Target for ThSO (P4/nmm): an ionisation energy of 7.15 eV, within 0.09 eV. I change the thickness of a film with (100) faces and calculate each setting with HSE06 in VASP 6.6.1. I used structures relaxed beforehand with r2SCAN. My runs have to be done at one of 3.9, 5.9, 7.9 and 9.8 Å.

At 5.9 Å the result is 5.87 eV. The value is below the target. To find out which way to move, I ran 7.9 Å, which gives 5.56 eV. Further from the target than before. On the other side, 3.9 Å gives 7.19 eV. That matches 7.15 eV within tolerance. Done.

All runs from this entry, in the order I carried them out, are in the table below.

```
thickness (Å)  ionisation energy (eV)
5.9                              5.87
7.9                              5.56
3.9                              7.19
```